**On the pressure required for a given density of CeO2 (fluorite)**

The aim is to find the pressure at which the density of CeO2 (fluorite) equals 7.501 g/cm³, within a tolerance of 0.020 g/cm³. The calculations use LDA in GPAW 26.7.0. The set of settings at which calculations were possible is limited to 0, 2.5, 5 and 10 GPa.

Calculated at 5 GPa, the value is 7.574 g/cm³. The value obtained so far is too high. Since pressure raises the density, the next run uses 0 GPa, which gives 7.401 g/cm³. Drawing a straight line through the two most recent results suggests about 2.9 GPa. The run is therefore made at 2.5 GPa, the nearest available setting, and yields 7.489 g/cm³. This lies within the tolerance around the target of 7.501 g/cm³, and the search ends after three runs.